### Finding the pressure that gives In2TeSe (R3m) a set volume per atom

Target: a volume per atom of 29.3 Å³ for In2TeSe (R3m), within 0.3 Å³. Calculations with r2SCAN+D3(BJ) in VASP 6.6.1 search over pressure. Available settings for runs: 0, 2, 4 and 8 GPa, and none in between.

The first run, at 0 GPa, gives 32.6 Å³. Because pressure lowers the volume per atom, a value that is too high points to 4 GPa. That setting gives 29.2 Å³. The result lies within tolerance, and the search is complete after two runs.